Using MACE-MPA-0+D3(BJ) in MACE, we calculate the elastic constant C11 of 14 crystals that contain zirconium one at a time until we find one at 276 GPa, within 9 GPa.

Earlier calculations already give the volume per atom for every candidate. These values are collected here.

| candidate | structure | volume per atom (Å³) |
|---|---|---|
| ZrSiSe | P4/nmm | 17.81 |
| SrZrO3 | P4/mbm | 14.17 |
| Sr2ZrHfO6 | P4/m | 13.94 |
| ZrHfSiGeO8 | I-4m2 | 11.45 |
| ZrPdSn | half-Heusler | 21.05 |
| Zr2Se3S | P3m1 | 23.97 |
| ZrSe2 | CdI2 type | 24.57 |
| Zr5SeS9 | P3m1 | 22.35 |
| ZrNiSn | half-Heusler | 18.79 |
| Zr4BiSb3O14 | R-3m | 13.83 |
| ZrHf4Se10 | P-3m1 | 24.03 |
| Sr3ZrTi2O9 | P-3m1 | 12.82 |
| SrZrAl2O6 | P4/mmm | 10.09 |
| BaZr2PbO6 | Fm-3m | 14.91 |

We let earlier results guide the search. For crystals that contain zirconium, those with a larger volume per atom have mostly shown a lower elastic constant C11.

A first run for ZrHf4Se10 yields 113 GPa. This falls short of the target. A candidate with a smaller volume per atom is needed, and BaZr2PbO6, with a volume per atom of 14.91 Å³, gives 308 GPa. The last two results define a straight line that reaches the target at a volume per atom of about 16.41 Å³. Among those left, ZrSiSe is closest (17.81 Å³), and its result is 280 GPa. This crystal meets the target within the tolerance, so no further candidates were needed after three runs.